Search for the pressure that brings the lattice parameter a of Sr2ZrTiO6 (I4/m) to 5.631 Å, within 0.004 Å, using PBE calculations in CP2K. The available settings are 0, 1.5, 3 and 6 GPa. No runs are possible between or beyond them.

At 0 GPa the result is 5.709 Å.

The result is too high, and pressure usually shortens the lattice parameters. Moved to 1.5 GPa accordingly, which gives 5.688 Å.

From a linear estimate the target lies at about 5.6 GPa. The run at 6 GPa, as near as is available, gives 5.632 Å.

That meets the target of 5.631 Å within tolerance. No further runs needed.